Among 10 crystals that contain ruthenium, we look for one with a net spin moment per atom of 0.201 μB, to within 0.010 μB. Candidates are calculated one after another with PBEsol in GPAW. The following table lists the density of states near the Fermi level of each candidate, known from earlier calculations.

```
candidate    structure  DOS within 0.2 eV of the Fermi level (states/eV per atom)
AlCoCuRu         F-43m                                                      1.173
RuSnPb2O6       P4/mmm                                                      0.354
CeRu2Si2        I4/mmm                                                      1.151
MnCo2Ni2Ru5     P4/mmm                                                      1.425
Y2AlRuO6        P4/mmm                                                      0.335
KLaRu2O6          Imm2                                                      0.578
TaRuSn2O6        Fm-3m                                                      0.350
RuSnPb2O6         I4/m                                                      0.456
Ba2RuPbO6       P4/mmm                                                      0.215
CoRu2            P-3m1                                                      0.971
```

Within crystals that contain ruthenium, earlier results show that candidates with a higher density of states near the Fermi level mostly have a larger net spin moment per atom. The next candidate is chosen accordingly.

For AlCoCuRu, the first candidate, the calculated net spin moment per atom is 0.381 μB.

Too high. Next is a crystal with a lower density of states near the Fermi level, namely CoRu2 (0.971 states/eV per atom), which gives 0.429 μB.

The rule of thumb fails for CoRu2, whose result moved away from the target. So the density of states near the Fermi level is not sufficient as a guide, and the search proceeds. Since the value exceeds the target, we move to a lower density of states near the Fermi level and take RuSnPb2O6 (I4/m), whose density of states near the Fermi level is 0.456 states/eV per atom. The result is 0.201 μB.

This crystal meets the target 0.201 μB within the tolerance, so it is the one sought. The search ends after three runs.